# Search over shear strain between [110] and [001] for a target band gap in GaAs (zinc blende)

We search for the shear strain between [110] and [001] at which the band gap of GaAs (zinc blende) reaches 0.357 eV within 0.006 eV, computing each run with PBEsol in VASP 6.6.1. The setup permits runs at 0, +0.75, +1.5 and +2.25 %. No intermediate or further settings enter the calculation.

At 0 %, the first calculation yields 0.428 eV.

With the first setting at the edge of the range and its value too high, the search has only one direction to go. It proceeds to +1.5 %, which gives 0.369 eV.

The last step goes the right way but not far enough, so we continue to +2.25 %. It gives 0.338 eV.

The target of 0.357 eV lies between the results for the neighbouring settings +1.5 % and +2.25 %, but neither result falls within the tolerance. The closest is +1.5 % with 0.369 eV. A straight line between the two results reaches the target at about +1.79 %.